Objective: find the share of C replaced by Ge at which the volume per atom of C (diamond) reaches 15.653 Å³, within 0.900 Å³. Method: GFN1-xTB calculations in tblite. Calculations can be carried out for 0, 25, 62.5, 87.5 and 100 % only, and at no other setting.

A first calculation at 0 % returns 5.566 Å³. The extreme setting used first gave a value below the target, so the search continues on one side only, with 62.5 %. The result is 15.311 Å³. Result accepted: 15.311 Å³ at 62.5 %. This meets the target after two runs.